At what share of Br replaced by Cl does the volume per atom of AgBr (rock salt) come to 24.716 Å³ (within 0.100 Å³)? To find out, we ran SevenNet-0 calculations in SevenNet 0.13.0. The available settings are 0, 25, 50, 75 and 100 %, and no others can be run.

The first run, at 100 %, gives 22.151 Å³. With the first run at one end of the range and its value too low, the remaining choices all lie on one side. Running 75 % gives 22.992 Å³. A linear estimate based on the last two runs lands at about 24 %. The run at the nearest setting, 25 %, gives 24.453 Å³. We are closer but not yet there, so the next run goes further, to 0 %. It gives 25.085 Å³. Between the neighbouring settings 0 % and 25 %, the result passes 24.716 Å³, but neither run is close enough to count. The best we have is 25 %, with 24.453 Å³. If the result changed linearly between the two, the target would be reached at about 15 %.